# Which of the crystals that contain aluminium has the effective electron mass we want?

Which of 11 crystals that contain aluminium has an effective electron mass of 0.36 mₑ, within 0.01 mₑ? I calculate the effective electron mass with PBEsol in Quantum ESPRESSO, one candidate at a time.

For each candidate, the band gap is known from earlier work, and I collect the values in the following table.

```
candidate           band gap (eV)
Sc2AlN3 (Imm2)                2.3
ScAlN2 (P2/m)                 0.6
YAlO3 (P6_3/mmc)              3.6
Y2AlGa3N6 (Cm)                1.7
Al2Ga2SiO8 (Cm)               3.4
YScAl2O6 (P-3m1)              3.9
Na3LiAl4O8 (C2)               3.8
ScAl2Ga3N6 (P31m)             2.7
Al3InSbAs3 (Cm)               0.8
AlGa2In3P6 (Cm)               0.9
BaAlGaO3F2 (P-62c)            4.1
```

In earlier results for crystals that contain aluminium, the band gap and the effective electron mass mostly rise together: a larger band gap usually means a larger effective electron mass. I let this guide the search.

I begin the search with ScAl2Ga3N6 and obtain 0.24 mₑ.

The result is below the target. I therefore choose YAlO3, with a larger band gap of 3.6 eV, and get 0.40 mₑ.

By a straight line through the two latest results, the target should lie at a band gap near 3.4 eV. The remaining crystal closest to this is Al2Ga2SiO8 (3.4 eV). Its result is 0.36 mₑ.

With this result I have found the crystal I was looking for.